The task is to find, among 9 crystals that contain magnesium, one whose elastic constant C11 is 77 GPa to within 1 GPa. Each candidate is calculated in turn with r2SCAN+D4 in VASP 6.6.1.

For each candidate, the mean nearest-neighbour distance is available from earlier calculations, as listed here.

| candidate | structure | mean nearest-neighbour distance (Å) |
|---|---|---|
| MgHgTe2 | P3m1 | 2.8020 |
| MgO | zinc blende | 1.9691 |
| MgTe | zinc blende | 2.7872 |
| Mg4Te3Se | P3m1 | 2.6970 |
| MgCl2 | R-3m | 2.4944 |
| MgS | zinc blende | 2.4399 |
| MgHgSe2 | P3m1 | 2.5976 |
| MgSe | zinc blende | 2.5635 |
| MgI2 | R-3m | 2.9223 |

For crystals that contain magnesium, earlier results suggest that the elastic constant C11 tends to be lower when the mean nearest-neighbour distance is larger. We let this guide the search.

The first candidate is MgI2, and its elastic constant C11 comes out as 49 GPa. The value falls short, which points to a crystal with a smaller mean nearest-neighbour distance. For Mg4Te3Se (mean nearest-neighbour distance 2.6970 Å) the calculation yields 61 GPa. From a straight line through the last two results we estimate a mean nearest-neighbour distance of 2.3966 Å. The nearest candidate left is MgS, with 2.4399 Å, giving 77 GPa. This is the crystal we were looking for, so the search ends after three runs.